The question is which of these 10 crystals that contain aluminium has a maximum zone-centre phonon frequency without LO shift of 859 cm⁻¹, within 20 cm⁻¹. The maximum zone-centre phonon frequency without LO shift is calculated with WC in SIESTA, one candidate at a time.

The table lists the mean nearest-neighbour distance for each candidate, as obtained in earlier calculations.

```
candidate           mean nearest-neighbour distance (Å)
Al2GaAs3 (P3m1)                                    2.47
AlAs (zinc blende)                                 2.47
AlHO2 (Pmn2_1)                                     1.37
Ta2Al3Co (R-3m)                                    2.59
ScAlO3 (R-3c)                                      1.92
NbAlO4 (P2/c)                                      1.90
Al3In (P-6m2)                                      2.87
Al2GaInSe6 (R3)                                    2.56
TaMnAlCo (F-43m)                                   2.55
Al3Sn (C2/m)                                       2.87
```

For crystals that contain aluminium, earlier results link a larger mean nearest-neighbour distance to a lower maximum zone-centre phonon frequency without LO shift in most cases. This is used to pick the next candidate. The search begins with Al3Sn, which gives 309 cm⁻¹. Too low. The next candidate is Al2GaAs3, whose mean nearest-neighbour distance is smaller at 2.47 Å, and it gives 371 cm⁻¹. The last result lies below the target. Going to a smaller mean nearest-neighbour distance, the choice is ScAlO3 with 1.92 Å, giving 753 cm⁻¹. The straight line through the two most recent results crosses the target at a mean nearest-neighbour distance of about 1.77 Å. NbAlO4, at 1.90 Å, is the closest candidate left and gives 835 cm⁻¹. Since the value falls short, a candidate with a smaller mean nearest-neighbour distance comes next. That is AlHO2 (1.37 Å), which gives 1692 cm⁻¹. After five runs, the search ends without a match. Going by the results so far and the rule that guided the search, the crystal we want should have a mean nearest-neighbour distance between 1.37 Å and 1.90 Å, but none of the untried candidates falls in that window. The closest result was that of NbAlO4, at 835 cm⁻¹.